Screening crystals of space group I-42d for a target effective electron mass

We sought, among 10 crystals of space group I-42d, a crystal with an effective electron mass of 0.49 mₑ to within 0.01 mₑ. Candidates were calculated one after another with PBEsol using Quantum ESPRESSO 7.5.

The following table gives the band gap of the candidates, taken from earlier calculations.

| candidate | band gap (eV) |
|---|---|
| SiSe2 | 2.26 |
| CuPN2 | 1.77 |
| Al2CS | 1.54 |
| AlCuS2 | 1.71 |
| SiS2 | 2.90 |
| NaPN2 | 4.62 |
| CuBS2 | 1.62 |
| LiGaSe2 | 2.11 |
| Al2TeC | 0.61 |
| ZnSiAs2 | 1.03 |

Among crystals of space group I-42d, a larger band gap has mostly been found together with a larger effective electron mass in earlier results, and the selection of candidates was guided accordingly.

1. The calculation for LiGaSe2, taken first, gives 0.23 mₑ.
2. The value lies below the target. The next candidate, SiS2, has a larger band gap of 2.90 eV and gives 0.50 mₑ.

The result lies within the tolerance, and this crystal is therefore the one sought.